## Searching crystals that contain arsenic for a chosen formation energy

The goal is a crystal with a formation energy of −0.915 eV/atom, within 0.060 eV/atom, from a pool of 10 crystals that contain arsenic. Calculations with PBE+U, run in VASP, check the candidates one by one.

The following table lists the volume per atom of the candidates, known from earlier calculations.

\begin{tabular}{lr}
\hline
candidate & volume per atom (Å³) \\
\hline
GdAsP2 (C2/m) & 20.34 \\
Cd2FeAsO6 (Cmc2\_1) & 13.93 \\
CsMnAs3O9 (R3) & 19.96 \\
KFeAs3O9 (R3) & 18.13 \\
BaFe2As2O8 (R-3) & 13.96 \\
Al2Fe2As2O9 (Pbam) & 12.80 \\
VAsO4F (C2/c) & 13.25 \\
EuTl3Sb2As (P6\_3/mmc) & 35.20 \\
Eu5Sn2As6 (Pbam) & 28.90 \\
Cs2Fe2As2O7 (Imm2) & 21.35 \\
\hline
\end{tabular}

Among crystals that contain arsenic, a larger volume per atom has mostly gone with a higher formation energy in earlier results, and the search uses this to pick candidates.

The first candidate is Cd2FeAsO6, with a formation energy of −1.495 eV/atom.

The value falls short, which calls for a larger volume per atom. Next comes CsMnAs3O9, with 19.96 Å³, and it yields −1.863 eV/atom.

Contrary to the rule of thumb, CsMnAs3O9 lands further from the target, a sign that volume per atom alone does not decide the outcome. We go on. Since the result is too low, the search turns to Eu5Sn2As6, whose volume per atom is larger at 28.90 Å³. Its result is −0.900 eV/atom.

This time the value, −0.900 eV/atom for Eu5Sn2As6, lies within tolerance, so the search stops after three runs.